Finding the strain along [0001] under uniaxial stress that gives GeC (P6_3/mmc) the wanted minimum direct gap

Which strain along [0001] under uniaxial stress gives GeC (P6_3/mmc) a minimum direct gap of 0.877 eV, within 0.020 eV? Calculations with G0W0@HSE06 in VASP 6.6.1 settle this. The crystal structures used here are relaxed beforehand with r2SCAN+rVV10. Only -3.6, -2.4, -1.2 and 0 % are available as settings for the runs.

At 0 %, the first calculation yields 1.192 eV.

We begin at the edge of the range and get a value that is too high. This leaves one direction open, so we continue with −1.2 % and obtain 1.090 eV.

Fitting a straight line to the last two runs puts the target near −3.7 %. We take −3.6 %, the closest setting, which yields 0.883 eV.

This meets the target of 0.877 eV within the tolerance, which ends the search after three runs.